Determination of the strain along [100] under uniaxial stress required for a target density in Ba2ScTaO6 (Pmm2)

The strain along [100] under uniaxial stress at which the density of Ba2ScTaO6 (Pmm2) reaches 6.81 g/cm³, within 0.01 g/cm³, was determined from PBE calculations performed with CP2K 2026.2. The available settings are restricted to -3, -1.5, 0, +1.5 and +3 %.

The first calculation, performed at 0 %, yielded 6.86 g/cm³.

The value obtained so far was too high. Since stretching a crystal usually lowers its density, the search moved to +1.5 %, which gave 6.81 g/cm³.

Agreement within the tolerance was thereby reached after two runs, and the search was ended.